Using SIESTA 5.4.2 and AM05, the minimum direct gap of 9 crystals that contain tin is calculated one candidate at a time until a value of 0.8 eV within 0.1 eV is found.

Values of formation energy from earlier calculations are available for all candidates. They are given below.

```
candidate,formation energy (eV/atom)
Si3SnO8 (P3m1),-2.21
ZnSnTe2 (P6_3mc),-0.12
Ba2TiSnO6 (Fm-3m),-2.76
Mg3ZnSn2O8 (R-3m),-2.02
HfSnPb2O6 (I4mm),-1.99
Si2GeSnO8 (Cmm2),-2.00
GeSn3O8 (R3m),-1.08
CdSn3O4 (P3m1),-1.09
GeSnO4 (P-42_1m),-1.59
```

A trend is known from earlier results for crystals that contain tin: a higher formation energy mostly goes with a smaller minimum direct gap. It is applied here to guide the choice.

The first candidate is HfSnPb2O6, with a calculated minimum direct gap of 2.6 eV.

With the result too high, ZnSnTe2 is calculated next, as its formation energy of -0.12 eV/atom is higher. The value obtained is 0.8 eV.

This is the crystal that was looked for. The search is concluded after two runs.